**Finding the biaxial strain in the (001) plane at which Mn5C2 (C2/c) reaches a target density**

The question: at which biaxial strain in the (001) plane does the density of Mn5C2 (C2/c) reach 8.33 g/cm³, within 0.03 g/cm³? We answer it with PBEsol calculations in GPAW. The setting is limited to a fixed set. It can take -3, -1.5, 0, +1.5 and +3 %, and nothing in between.

The first run is at -1.5 %. It gives 8.21 g/cm³. We try -3 % next, because the value is too low and stretching a crystal usually lowers its density. The run gives 8.32 g/cm³. The result lies within the tolerance, so the search is over.